The question addressed here is at which biaxial strain in the (001) plane the volume per atom of Fe2Co3Ni3 (Pmmm) comes to 11.102 Å³ within 0.020 Å³. Calculations with PBE in the unnamed plane-wave code provide the answer. Runs can be carried out at 0, +1.5, +3 and +4.5 %, and at no other setting.

Starting at +3 %, the calculation returns 11.375 Å³.

The value obtained so far is too high. Since stretching a crystal usually gives it more volume, the next run uses 0 %, which gives 11.100 Å³.

The target of 11.102 Å³ is thereby met within the tolerance, and the search ends after two runs.

Interpolation between the runs places a value of exactly 11.102 Å³ at about +0.02 %.